The task is to find, among 10 crystals of two elements, one with a maximum lasting d-shell moment of 0.30 μB within 0.01 μB. Each candidate is calculated in turn with PBEsol+DMFT in w2dynamics 1.1.5 on the bands of Quantum ESPRESSO 7.5. The crystal structures were relaxed beforehand with another method, r2SCAN. DMFT describes the paramagnet at 600 K.

Given data: the maximum instantaneous d-shell moment of every candidate, taken from earlier calculations.

| candidate | max. instantaneous moment of a d shell (μB) |
|---|---|
| W3Mo (Cmcm) | 1.7 |
| Ti3Ir (Pm-3n) | 1.6 |
| TaPd3 (P6_3/mmc) | 0.8 |
| VB2 (P6/mmm) | 1.8 |
| VO2 (rutile) | 1.6 |
| Al3Ni2 (P-3m1) | 0.9 |
| V7Cu (I4/mmm) | 1.9 |
| NbRh3 (Cu3Au type) | 1.7 |
| Ni2Si (antifluorite) | 1.0 |
| TaRh3 (Cu3Au type) | 1.3 |

For crystals of two elements, earlier results suggest that a larger maximum instantaneous d-shell moment mostly comes with a larger maximum lasting d-shell moment. The candidates are picked with this in mind. Starting with Ni2Si, the result is 0.07 μB. To bring the value up, Ti3Ir is taken next, since its maximum instantaneous d-shell moment is larger (1.6 μB). The result is 0.20 μB. The result lies below the target, so VB2, whose maximum instantaneous d-shell moment is larger at 1.8 μB, is tried. It gives 0.13 μB. Against the rule of thumb, VB2 moved the value away from the target. The maximum instantaneous d-shell moment alone does not decide, and the search goes on. Since the value is too low, the search moves to a larger maximum instantaneous d-shell moment. The choice is V7Cu (1.9 μB), which gives 0.31 μB. That matches the target of 0.30 μB, and the search stops after four runs.